To identify which of 12 crystals that contain cadmium had an elastic constant C33 of 82.3 GPa within 6.0 GPa, the candidates were calculated individually with SevenNet-l3i5 in SevenNet. The following table records the volume per atom of the candidates, taken from calculations made earlier.

```
candidate           volume per atom (Å³)
NaEuCd2 (P4/mmm)                  30.024
Cd6TeS5 (P3m1)                    27.682
InCdSbSe (R3m)                    33.636
Cd4Hg2TeSe5 (P3m1)                31.286
MgCd2Hg3Se6 (P3m1)                29.950
Mn2ZnCdO4 (P4/mmm)                11.818
ScInCdO4 (R3m)                    14.230
Cd4TeSeS2 (P3m1)                  29.500
Cd5Te2SeS2 (R3m)                  30.744
GaCdBiTe (R3m)                    34.988
MgZn3Cd2O6 (R3)                   13.820
ZrCdCu2Se4 (I-42m)                25.366
```

In earlier results for crystals that contain cadmium, crystals whose volume per atom was larger mostly had a lower elastic constant C33. Candidates were chosen with this in mind.

The first calculation, for MgCd2Hg3Se6, yielded 68.2 GPa. To raise the result, a candidate with a smaller volume per atom was selected, namely Cd6TeS5 (27.682 Å³). It gave 78.5 GPa. This crystal matched the target of 82.3 GPa, and the search ended after two runs.